Picking a crystal by its ionisation energy: a look at films that contain selenium

Which of 9 films that contain selenium has an ionisation energy of 4.92 eV, within 0.06 eV? To find out, we calculate the ionisation energy with r2SCAN in VASP 6.6.1, one candidate at a time. The band gap of every candidate is known from previous calculations. Here they are:

| candidate | crystal structure | film | band gap (eV) |
|---|---|---|---|
| CdPbTeSe(11-20) | R3m | 6.4 Å | 1.989 |
| Cd3Te2Se(010) | Imm2 | 20.2 Å | 1.322 |
| Cd2HgTe2Se(11-20) | P3m1 | 9.0 Å | 1.334 |
| CuBiSeO(100) | P4/nmm | 3.9 Å | 0.589 |
| MgCdSe2(11-20) | R-3m | 3.9 Å | 1.680 |
| Cd2SeS(100) | Pmn2_1 | 8.4 Å | 1.936 |
| IrSnSe(100) | P2_1/c | 11.8 Å | 0.285 |
| SnPb4Se3S2(11-20) | R-3m | 6.4 Å | 0.216 |
| Sn3TeSe2(100) | Immm | 8.7 Å | 0.619 |

Among films that contain selenium, a larger band gap has mostly gone together with a higher ionisation energy in earlier results. That helps decide which candidate to try.

Our first calculation, for SnPb4Se3S2(11-20), gives 4.14 eV.

The value lies below the target. A crystal with a larger band gap should help, so Sn3TeSe2(100) (0.619 eV) is next, giving 4.48 eV.

The linear estimate from the last two results is a band gap of about 1.141 eV. That makes Cd3Te2Se(010), with 1.322 eV, the nearest remaining match, and it gives 5.60 eV.

After three runs, the search comes up empty. Going by the results so far and the rule that guided the search, the crystal we want should have a band gap between 0.619 eV and 1.322 eV, yet none of the remaining candidates falls in that window. The closest result was that of Sn3TeSe2(100), at 4.48 eV.